### The net spin moment per atom of films with (101) faces that contain aluminium and a search for a set value

We look for a crystal among 11 films with (101) faces that contain aluminium with a net spin moment per atom of 1.20 μB. A result within 0.04 μB counts. Each candidate is calculated on its own with PBEsol in the unnamed plane-wave code.

The following table gives the mean nearest-neighbour distance of every candidate, taken from earlier calculations.

```
candidate         crystal structure                     film  mean nearest-neighbour distance (Å)
Al5Co4Ru(101)                     –  11 Å, Al at the surface                               2.4286
V4Al2Fe5Co(101)                   –  11 Å, Co at the surface                               2.3415
V4Al2Fe5Cu(101)                   –  11 Å, Cu at the surface                               2.4095
Al4GaCo5(101)                P4/mmm                   11.1 Å                               2.4059
V2AlFe3(101)                 P4/mmm                   10.8 Å                               2.3493
Al3Fe4(101)                  I4/mmm                    8.7 Å                               2.4151
MnAl(101)                    P4/mmm                   12.8 Å                               2.5646
Al2Fe3Ni5(101)                    –  10 Å, Al at the surface                               2.4495
TiAl9Co8Ru2(101)                  –  11 Å, Ti at the surface                               2.4169
Al9Co8CuRu2(101)                  –  11 Å, Cu at the surface                               2.4284
Al9Co8Ru2Ge(101)                  –  11 Å, Ge at the surface                               2.4311
```

Earlier results for films with (101) faces that contain aluminium show a trend. Those with a larger mean nearest-neighbour distance mostly have a larger net spin moment per atom. I used this to choose the next candidate.

The first candidate is Al5Co4Ru(101). Its net spin moment per atom comes out as 0.16 μB.

Since the result is too low, we look for a larger mean nearest-neighbour distance. Al2Fe3Ni5(101) has 2.4495 Å. Its result is 0.94 μB.

The value is too low, so the next crystal needs a larger mean nearest-neighbour distance. We try MnAl(101) (2.5646 Å) and get 1.19 μB.

It meets the target within the tolerance. The search needed three runs to find this crystal.